Among 11 crystals that contain tantalum, one with a transverse speed of sound of 4.2 km/s (tolerance 0.1 km/s) is sought. Candidates are calculated one after the other with PBE in VASP.

Previous calculations have established the volume per atom of each candidate. These values are collected here.

```
candidate           volume per atom (Å³)
Ba2TaInO6 (P4/mmm)                 14.92
Li2TaNbO6 (P4/m)                   11.57
Ba2TaBiO6 (C2/m)                   16.25
TaNbP2 (Imm2)                      15.96
TaPO (P2_1/c)                      14.53
TaVC (P3m1)                        12.53
YTaO4 (Cmmm)                       13.53
TaNbN2 (Amm2)                      10.74
TaAlRu2 (P4/mmm)                   14.80
LaTi2TaO8 (I-4m2)                  13.40
K2TaSbO6 (Fm-3m)                   12.99
```

Earlier results for crystals that contain tantalum show that those with a larger volume per atom mostly have a lower transverse speed of sound. This guides the choice of the next candidate.

For TaNbP2, the first crystal calculated, the result is 3.6 km/s. The result lies below the target. We therefore move to a smaller volume per atom and calculate TaAlRu2 (14.80 Å³), which yields 3.2 km/s. The result for TaAlRu2 moved away from the target, against the rule of thumb. The volume per atom is evidently not all that counts, and the search continues. Since the value is too low, the next candidate is TaVC, with a smaller volume per atom of 12.53 Å³. Its result is 3.4 km/s. That is below the target, so we choose TaNbN2, whose volume per atom of 10.74 Å³ is smaller. It gives 4.5 km/s. Following a straight line through the last two results, the target should lie near a volume per atom of 11.23 Å³. The closest remaining candidate, Li2TaNbO6 at 11.57 Å³, gives 4.2 km/s. Since this is within the tolerance of the target, no further crystals need to be examined.